## Determination of the biaxial strain in the (0001) plane that sets the band gap of Lu2YSc3O9 (P3m1)

Target: a band gap of 3.27 eV for Lu2YSc3O9 (P3m1), within 0.01 eV. Variable: biaxial strain in the (0001) plane. Method: AM05 in SIESTA 5.4.2. The geometries had been relaxed with r2SCAN before the present calculations. The available settings are restricted to -3, -1.5, 0, +1.5 and +3 %.

Run 1 is made at 0 %. Result: 3.33 eV. The result exceeds the target, and one run gives no direction. The second run, at -1.5 %, yields 3.41 eV.

The last two runs define a straight line that meets the target at about +1.1 %. At +1.5 %, the nearest setting available, the result is 3.27 eV. That lies within the tolerance, so no further run is needed. Total: three runs.